The maximum zone-centre phonon frequency without LO shift of crystals of space group Fm-3m: a search for a set value

The task is to find a crystal with a maximum zone-centre phonon frequency without LO shift of 504.49 cm⁻¹, within 30.00 cm⁻¹. There are 12 crystals of space group Fm-3m to choose from. We calculate them one by one with PBEsol in VASP.

Below is the bulk modulus of each candidate, as found in earlier calculations.

```
candidate   bulk modulus (GPa)
Rb2SnBr6                  12.8
Ba2ZnWO6                 143.3
Ca3Al                     28.1
BaCaTi2O6                184.0
Cs2AgSbCl6                30.9
BaGe2PbO6                170.1
K3Bi                      13.0
Cs2PdF6                   17.3
Cs2VPbI6                  21.8
Ba2ZrSnO6                158.3
BaCaZr2O6                164.8
Cs2ScAgF6                 48.9
```

Earlier results hold a useful hint for crystals of space group Fm-3m. Those with a higher bulk modulus tend to have a higher maximum zone-centre phonon frequency without LO shift. So the bulk modulus guides the search.

1. First we calculate Cs2VPbI6. Its maximum zone-centre phonon frequency without LO shift is 178.55 cm⁻¹.
2. The value is below the target. Next comes Ba2ZnWO6, whose bulk modulus is higher at 143.3 GPa. The result is 809.78 cm⁻¹.
3. Too high. We need a lower bulk modulus, so we take Cs2AgSbCl6 (30.9 GPa). It gives 268.92 cm⁻¹.
4. This is too low. So we pick a crystal with a higher bulk modulus: Cs2ScAgF6, with 48.9 GPa. It gives 502.09 cm⁻¹.

With this crystal the search is complete.